For WMoTeS3 (P3m1), the question is which biaxial strain in the (0001) plane brings the mean nearest-neighbour distance to 2.461 Å, within 0.002 Å. This is answered by calculations with PBE+D3(BJ) in GPAW. Runs are limited to -3, -1.5, 0, +1.5 and +3 %, and no intermediate settings are available.

Starting at -3 %, we obtain 2.444 Å. So far the value is too low. It is known that stretching a crystal usually moves its atoms apart. The search therefore moves to 0 %, which gives 2.462 Å. This lies within the tolerance, and the search is complete after two runs in total.